Goal: among 14 point defects in crystals that contain nitrogen, find one whose defect formation energy is 4.60 eV, allowing 0.30 eV either way. We run PBEsol in VASP for one candidate at a time.

The table below lists the outward shift of the neighbours for each candidate, as found in earlier calculations.

| candidate | crystal structure | defect | mean outward shift of neighbours (Å) |
|---|---|---|---|
| TaVN2 | P-6m2 | V vacancy, cell of 35 atoms | 0.1 |
| Y2Sc2InN5 | C2/m | Y vacancy, cell of 29 atoms | 0.2 |
| GaIn3N4 | P3m1 | N vacancy (site 3 of 4), cell of 31 atoms | 0.0 |
| SrSiN2 | P2_1/c | Si vacancy, cell of 31 atoms | 0.2 |
| Al7GaN8 | Cm | Al vacancy (site 2 of 7), cell of 31 atoms | 0.5 |
| Sc2Al2InN5 | R-3m | Al vacancy, cell of 39 atoms | 0.1 |
| YInN2 | R-3m | N vacancy, cell of 27 atoms | 0.0 |
| Ta2NbN3 | Pmm2 | Ta vacancy (site 3 of 3), cell of 23 atoms | 0.1 |
| Ta2W2CN | P2/m | W vacancy, cell of 23 atoms | 0.0 |
| TaN | NiAs type | N vacancy, cell of 35 atoms | 0.0 |
| TiNb2MoN4 | Pmm2 | Mo vacancy, cell of 31 atoms | 0.1 |
| HfTiN2 | P4/mmm | Hf vacancy, cell of 31 atoms | 0.0 |
| AlN | zinc blende | N vacancy, cell of 53 atoms | 0.0 |
| Sc2AlInN4 | Pmm2 | In-on-Al antisite, −1.6% biaxial strain in the (001) plane, cell of 32 atoms | 0.1 |

Among point defects in crystals that contain nitrogen, a larger outward shift of the neighbours has mostly gone together with a higher defect formation energy in earlier results, which helps guide the choice here.

Starting with the Hf vacancy in HfTiN2, we get 3.75 eV.

Since that falls short, we go for a larger outward shift of the neighbours. The V vacancy in TaVN2, with an outward shift of the neighbours of 0.1 Å, gives 4.64 eV.

This crystal meets the target of 4.60 eV within the tolerance, and the search ends.